At which pressure does the elastic constant C11 of KH (rock salt) come to 53 GPa, within 2 GPa? We answer this with LDA runs in VASP 6.6.1. The only settings we can calculate are 0, 1.5, 3 and 6 GPa.

First run at 6 GPa: 89 GPa. The value from the first run, at an end of the range, is too high. The search therefore continues on the remaining side with 1.5 GPa, and the result is 53 GPa. The value is close enough to 53 GPa, so the search closes after two runs.